# Tuning the band gap of Si3Ge (R3m) by thickness of a hydrogen-capped film with (11-20) faces

The aim was to find the thickness of a hydrogen-capped film with (11-20) faces at which Si3Ge (R3m) has a band gap of 2.2 eV, to within 0.1 eV, using PBE calculations in GPAW 26.7.0 with local orbitals. Before the calculations, the structures were relaxed with a different method, r2SCAN. Calculations are available only at 3.9, 7.8, 11.6 and 15.5 Å, so the answer is limited to these settings.

The search began at 15.5 Å, where the value is 0.9 eV. With the first run at an extreme setting giving too low a value, there was only one way to go, and 11.6 Å was run next, giving 1.0 eV. Since the value moved toward the target without reaching it, we went on to 7.8 Å, which yields 1.3 eV. The change was in the right direction but too small, and the next run, at 3.9 Å, goes further. It gives 2.2 eV. With 2.2 eV at 3.9 Å, the target of 2.2 eV is met, and the search ends after four runs.